The question here: at what share of Mg replaced by Cd does the density of Mg5ZnO6 (C2/m) reach 7.0 g/cm³, within 0.2 g/cm³? We answer it with PBE calculations in GPAW. Calculations can be done at 0, 40, 60, 80 and 100 % and at no other settings.

A first run at 100 % comes out at 7.7 g/cm³.

We started at the edge of the range and landed too high. From here the search can only go one way, so we try 80 %. This gives 7.1 g/cm³. This lands close enough to 7.0 g/cm³, and we stop.